### The band gap of crystals that contain antimony compared with a target value

Using r2SCAN+D3(BJ) in GPAW 26.7.0, we calculate the band gap of 15 crystals that contain antimony one by one until one reaches 0.555 eV, within 0.040 eV.

Previous calculations provide the formation energy of each candidate. They are listed in the table below.

```
candidate,formation energy (eV/atom)
Al2GaSbAs2 (I-4m2),-0.3945
Al3Sb2As (P3m1),-0.3209
Sb2AsTeSe (C2/m),-0.1071
TaGe2Sb (P3m1),0.3600
Sb4Te5Se (P2/m),-0.1562
Sb8TeSe3 (P3m1),-0.0853
B2SbN (Cmm2),0.6090
Al3SbAs2 (P3m1),-0.4443
SiGeSb2Cl2 (Pmm2),0.0100
Mg2SbSe2 (P6_3/mmc),-0.5336
GeSbTe3 (R-3),-0.1066
BiSb3Te5Se (Cm),-0.1828
InBi2SbTe6 (Cm),-0.2526
InBi2SbTe6 (Pm),-0.2535
Bi5SbTe4S5 (Cm),-0.3394
```

For crystals that contain antimony, previous results suggest a simple guide: where the formation energy is higher, the band gap is mostly smaller. The candidates are picked with this in mind. The search starts with Al2GaSbAs2, which gives 1.408 eV. Because this is too high, we try SiGeSb2Cl2, which has a higher formation energy (0.0100 eV/atom), and obtain 0.000 eV. A linear estimate from the last two results places the target near a formation energy of -0.1494 eV/atom. The closest remaining candidate is Sb4Te5Se, at -0.1562 eV/atom. It gives 0.197 eV. Because this is too low, we try Bi5SbTe4S5, which has a lower formation energy (-0.3394 eV/atom), and obtain 0.536 eV. This crystal meets the target of 0.555 eV, and the search stops after four runs.